A search among crystals of space group P3m1 that contain carbon for a chosen density

We looked for a crystal with a density of 4.5 g/cm³, within 0.3 g/cm³, among 13 crystals of space group P3m1 that contain carbon. Each candidate was calculated in turn with r2SCAN in VASP 6.6.1.

Before the search, the mean atomic mass of every candidate was available. These values are listed in the table that follows.

| candidate | mean atomic mass (u) |
|---|---|
| Si7C | 26.1 |
| Ta2Mo4CN5 | 69.0 |
| HfWCN | 97.1 |
| HfNbCN | 74.4 |
| HfNb3Si2C6 | 48.8 |
| Ti5NbAl2C4 | 36.2 |
| Hf2TiC2N | 73.8 |
| Si3Ge3SnC | 54.1 |
| NbWMoC3 | 68.1 |
| TiMo3CN3 | 48.7 |
| SnC | 65.4 |
| NbSiC2 | 36.3 |
| TaNb5CN5 | 60.6 |

Among crystals of space group P3m1 that contain carbon, a higher mean atomic mass had mostly gone with a higher density in earlier results. The choice of candidates followed this trend.

Starting with TiMo3CN3, the calculation gave 8.0 g/cm³. Too high a value led to Si7C, whose mean atomic mass of 26.1 u was lower. The calculation gave 2.5 g/cm³. A linear estimate from the last two results placed the target near a mean atomic mass of 34.3 u. The closest remaining candidate was Ti5NbAl2C4, with 36.2 u, which gave 4.7 g/cm³. It was thus the crystal that had been looked for, with a result matching the target of 4.5 g/cm³.